You wanted to know which of the 8 crystals of space group R-3m has a band gap of 0.4 eV, within 0.1 eV. Since the band gap has to be calculated for one candidate at a time, I ran them one after another with r2SCAN in VASP 6.6.1. The geometries come from an earlier relaxation with PBE+D3(BJ), not from these calculations. The mean atomic mass was known beforehand for all candidates, and I have listed it in the table below.

\begin{tabular}{lr}
\hline
candidate & mean atomic mass (u) \\
\hline
HfIN & 106 \\
Ta2Mo2O11 & 49 \\
Sb2Se3 & 96 \\
Sb2S3 & 68 \\
Ta2W2O11 & 60 \\
Sb2Te3 & 125 \\
HgBiO2 & 110 \\
Bi2Te3 & 160 \\
\hline
\end{tabular}

Among crystals of space group R-3m, a higher mean atomic mass has mostly gone with a smaller band gap in earlier results, which helped decide which candidate to try.

To begin with I took Sb2Te3, which gave 0.0 eV.

To bring the value up, the next candidate needed a lower mean atomic mass, so I took HgBiO2 (110 u), which gave 0.0 eV.

That is too low, so next I took a crystal with a lower mean atomic mass: Sb2Se3, whose mean atomic mass is 96 u. It gave 0.0 eV.

Being too low, the result pointed to a crystal with a lower mean atomic mass. That was Sb2S3, at 68 u, with a result of 0.4 eV.

This is therefore the crystal the search was meant to find, reached after four runs.